# Searching crystals of three elements for a target effective hole mass

Target: an effective hole mass of 0.42 mₑ, within 0.04 mₑ. The candidates are 12 crystals of three elements. Their effective hole mass is calculated one by one with PBEsol in Quantum ESPRESSO. Earlier calculations supply the band gap. The table gives it for every candidate.

| candidate | band gap (eV) |
|---|---|
| BPS4 (I-4) | 2.19 |
| ScAl3O6 (R-3) | 4.90 |
| Mg6TeS5 (P3m1) | 1.07 |
| MgSc2O4 (I4/mmm) | 2.48 |
| Cs3Sb2Cl9 (P321) | 2.16 |
| NaCaP (P-62m) | 1.28 |
| Rb4IBr3 (Pm-3m) | 4.03 |
| MgBe7C4 (P-43m) | 0.90 |
| PbPN3 (Amm2) | 0.32 |
| MgHgO2 (R-3m) | 1.90 |
| CaP2C (R-3m) | 0.69 |
| LaYTe3 (P3m1) | 0.60 |

Earlier results cover crystals of three elements. In them, a larger effective hole mass usually accompanies a larger band gap. That trend guides which candidate comes next.

1. The first candidate is Cs3Sb2Cl9. Its effective hole mass comes out at 0.91 mₑ.
2. This lies above the target. The search moves to a smaller band gap. The candidate is LaYTe3 (0.60 eV), and it gives 0.21 mₑ.
3. Drawn straight through the last two results, the line meets the target near 1.07 eV in band gap. Mg6TeS5 comes nearest of the rest, at 1.07 eV. The value is 0.43 mₑ.

It matches the target of 0.42 mₑ. The search stops after three runs.